# A scan over the biaxial strain in the (110) plane to reach a wanted density for ZrGeO4 (I4_1/a)

The question here is at which biaxial strain in the (110) plane the density of ZrGeO4 (I4_1/a) reaches 6.13 g/cm³, within 0.01 g/cm³. We answer it with PBEsol calculations in Quantum ESPRESSO. Runs can be done at -1.2, 0, +1.2 and +2.4 %, but not at any setting in between or beyond.

We start at 0 % and get 6.06 g/cm³. The value we have is too low, and we know that stretching a crystal usually lowers its density. That points us to -1.2 %. This run gives 6.14 g/cm³. That falls close enough to 6.13 g/cm³, and the search is done. Interpolation between the runs places exactly 6.13 g/cm³ at about -1.05 %.